## Tuning the lattice parameter c of NbAu2 (P6/mmm) by pressure

The task is to find the pressure at which NbAu2 (P6/mmm) has a lattice parameter c of 2.7429 Å, to within 0.0020 Å. The calculations use r2SCAN in the unnamed plane-wave code. Only the settings 0, 4, 8 and 12 GPa are available for runs.

At 4 GPa, the first calculation yields 2.7262 Å. So far the result is too low. We know that pressure usually shortens the lattice parameters. This points to 0 GPa as the next setting, which gives 2.7427 Å. The result lies within the tolerance, and the target of 2.7429 Å is met after two runs.